Which biaxial strain in the (10-10) plane brings the band gap of AlBN2 (P3m1) to a set value

We look for the biaxial strain in the (10-10) plane that brings the band gap of AlBN2 (P3m1) to 5.40 eV, allowing a deviation of 0.03 eV. The runs are mBJ calculations carried out in VASP 6.6.1. Before these calculations, the structures were relaxed with PBEsol, which is not the method used for the values themselves. Here the available settings are -2.4, -1.2, 0, +1.2 and +2.4 %, and results exist for no others.

We begin at 0 % and obtain 5.66 eV. The value is above the target, but one run alone does not show the direction, so we try +2.4 % next and obtain 5.17 eV. Drawing a straight line through the last two results, we expect the target near +1.3 %. We therefore run at +1.2 %, the closest available setting, and obtain 5.41 eV. With this result inside the tolerance, the search is finished.